### Tuning the density of LaFe4P12 (Im-3) by biaxial strain in the (001) plane

This section searches for the biaxial strain in the (001) plane that brings the density of LaFe4P12 (Im-3) to 5.031 g/cm³, within 0.009 g/cm³. All runs use PBEsol in GPAW 26.7.0. Only the settings 0, +0.75, +1.5 and +2.25 % are open to us for calculations.

The first run, at 0 %, gives 5.210 g/cm³. The current value is too high, and stretching a crystal usually lowers its density. The next setting is therefore +0.75 %. It returns 5.151 g/cm³. We fit a straight line to the last two runs and find the target at roughly +2.28 %. Running at +2.25 %, the nearest available setting, gives 5.035 g/cm³. This lies within the tolerance of the target, so the search ends after three runs.